For Sc3InN4 (Cmmm), the share of Sc replaced by Al is sought at which the volume per atom equals 9.7 Å³ to within 0.1 Å³. The runs are done with SevenNet-l3i5 in SevenNet. Runs are available only at 0, 33.3, 66.7 and 100 %.

Starting at 66.7 % gives a value of 10.6 Å³. With the result too high and only one run so far, a second is made at 0 %: 12.0 Å³.

Because the last change moved away from the target, the next run goes to 100 % and yields 9.7 Å³. This lies within the tolerance of the target, so the search ends.